The question for SiGe (R-3m) is at which thickness of a hydrogen-capped film with (11-20) faces its band gap reaches 1.043 eV, within 0.060 eV. We answer it with LDA calculations in SIESTA. The geometries were taken as relaxed with PBE, a different method from the one used for these results. The settings available for runs are 4, 6, 7.9 and 9.9 Å, and only those.

Our first run is at 4 Å. It comes out at 2.040 eV. Too high at the very first setting, which was already at the edge of the range. So the search can only continue on one side, and 6 Å is the next stop. It returns 1.365 eV. We are heading the right way, just not far enough yet. At 7.9 Å the result is 1.083 eV. That result is within the tolerance, which wraps up the search after three runs.